Using VASP 6.6.1 with PBEsol, I searched for the shear strain between [001] and [110] at which the mean nearest-neighbour distance of Ba2HfNbO6 (P4/mmm) comes to 2.210 Å, within 0.001 Å. Calculations were possible at 0, +2.25, +4.5 and +6.75 %, and at no other settings.

The first calculation, at 0 %, gives 2.219 Å. First run: an extreme setting, and the value is too high. There is nothing further out in that direction, so the search moves the other way. +2.25 % gives 2.215 Å. Drawing a straight line through the last two results puts the target near +5.1 %. I ran the nearest setting, +4.5 %, and got 2.210 Å. Close enough to the target of 2.210 Å. Done after three runs.